# NaCaAsO4 (Pnma): adjusting biaxial strain in the (001) plane to reach a given mean nearest-neighbour distance

The aim is to find the biaxial strain in the (001) plane at which NaCaAsO4 (Pnma) has a mean nearest-neighbour distance of 1.908 Å to within 0.001 Å, using PBE in the unnamed plane-wave code. The settings open to us are limited to 0, +1.5, +3 and +4.5 %.

A first calculation at 0 % yields 1.901 Å.

Stretching a crystal usually moves its atoms apart, as is well established. With the value too low, the search moves to +1.5 % and obtains 1.908 Å. Close enough to 1.908 Å, so the search is complete.